Here we have 11 crystals of space group Imm2. We want one whose band gap is 1.590 eV, give or take 0.100 eV. The runs use HSE06 in VASP, one candidate at a time. The structures used here come from an earlier relaxation with PBEsol.

The mean atomic mass is already known for every candidate. The table lists it.

```
candidate   mean atomic mass (u)
Al4BSb5                     72.8
Al2InSb2As                  81.2
Al3SbP2                     44.1
TiSiO4                      23.3
Al3GaSbAs3                  62.1
HfSiGeSnO8                  43.8
In2BSbAs2                   85.3
In3SbP2                     88.0
AlGa2As3                    65.2
Ga3SbP2                     65.5
TaCu3As2I2                  96.9
```

For crystals of space group Imm2, earlier results link mean atomic mass and band gap. Where the mean atomic mass is higher, the band gap is mostly smaller. This helps us pick candidates.

The search begins with TaCu3As2I2, which gives 0.000 eV.

This is too low. So we pick a crystal with a lower mean atomic mass: Al2InSb2As, with 81.2 u. It gives 1.573 eV.

This crystal meets the target of 1.590 eV. The search ends after two runs.